At which biaxial strain in the (001) plane does the mean nearest-neighbour distance of ZnSe (zinc blende) reach 2.4480 Å, within 0.0009 Å? To answer this, calculations with Stillinger-Weber in LAMMPS are run at several settings. In answering it, we can draw only on calculations at -2.4, -1.6, -0.8 and 0 %, the settings at which runs are possible.

We begin at 0 %, where the calculation yields 2.4548 Å.

The result up to this point is too high. It is known that stretching a crystal usually moves its atoms apart, so the setting has to be shifted accordingly, and with -1.6 % the calculation gives 2.4426 Å.

Drawing a straight line through the two latest results, we expect the target near -0.89 %. We therefore run at -0.8 %, the closest setting available, and obtain 2.4485 Å.

That is within the tolerance around the target of 2.4480 Å, which brings the search to an end.